At what pressure does the density of Si2Ge (Imma) come to 3.572 g/cm³, within 0.010 g/cm³? The runs below, done with LDA in CP2K, answer this. Keep in mind that we can run it at 0, 1.5, 3, 4.5 and 6 GPa, and at no other setting.

I started at 0 GPa, which gave 3.521 g/cm³. The value so far is too low. Since pressure raises the density, the next setting belongs on the side that corrects this, so I tried 3 GPa, which gives 3.634 g/cm³. Going by a straight line through the last two points, the target should be reached near 1.4 GPa. The nearest available setting, 1.5 GPa, gave 3.579 g/cm³. That meets the target within the tolerance, so there was no need to go further. In all, the search used three runs.